Searching crystals of four elements for a chosen formation energy

The task: find, among 11 crystals of four elements, a crystal whose formation energy equals −1.25 eV/atom to within 0.10 eV/atom. PBEsol calculations in VASP handle one candidate at a time. The table below lists the known mean atomic mass of each candidate.

```
candidate    structure  mean atomic mass (u)
Be3CdTe2Se2         Pm                 69.07
Co5Pd3SiGe3       P3m1                 71.66
SrYPd4C4          F222                 65.03
FeCo5NiPt         Immm                 75.54
MnCoOsSi         F-43m                 83.05
Ba2HfRuO6        Fm-3m                 65.02
GaB3Sb3P           R3m                 62.30
Zr2HfTiS8        I-42m                 55.44
K2PbIF6          Fm-3m                 52.63
ZrHfSi2O8           P2                 37.82
Sr3FeIrO6         R-3c                 55.17
```

We let earlier results guide the choice: for crystals of four elements, the formation energy is mostly higher where the mean atomic mass is higher.

A first calculation for FeCo5NiPt yields −0.01 eV/atom. Too high, so we turn to a lower mean atomic mass and pick GaB3Sb3P (62.30 u). The result is 0.30 eV/atom. Contrary to the rule, GaB3Sb3P lands further from the target, so other factors besides the mean atomic mass matter. We continue. Since the value is too high, we choose K2PbIF6, with a lower mean atomic mass of 52.63 u, and obtain −1.93 eV/atom. A linear estimate from the last two results suggests a mean atomic mass of roughly 55.58 u. The closest remaining candidate is Zr2HfTiS8 (55.44 u), which yields −1.32 eV/atom. With this the target −1.25 eV/atom is reached, and this crystal is our answer. The search uses four runs.